Search for CrWB8 (C2/m): at what biaxial strain in the (001) plane is the mean nearest-neighbour distance equal to 1.860 Å, within 0.001 Å? Each run is a MACE-MPA-0 calculation in MACE 0.3.16. Runs are available only at 0, +1.2, +2.4 and +3.6 %.

Starting at 0 % gives 1.843 Å. The value so far is too low. Since stretching a crystal usually moves its atoms apart, the next setting is +1.2 %. It gives 1.850 Å.

A straight line through the last two runs reaches the target at about +2.9 %. The nearest setting available is +2.4 %. It gives 1.856 Å. A straight line through the two latest runs meets the target at about +3.2 %. At +3.6 %, the nearest setting, the run gives 1.860 Å. That is close enough to 1.860 Å. Search done after four runs.

All runs are listed below in the order in which they were made.

```
strain (%)  mean nearest-neighbour distance (Å)
0                                         1.843
1.2                                       1.850
2.4                                       1.856
3.6                                       1.860
```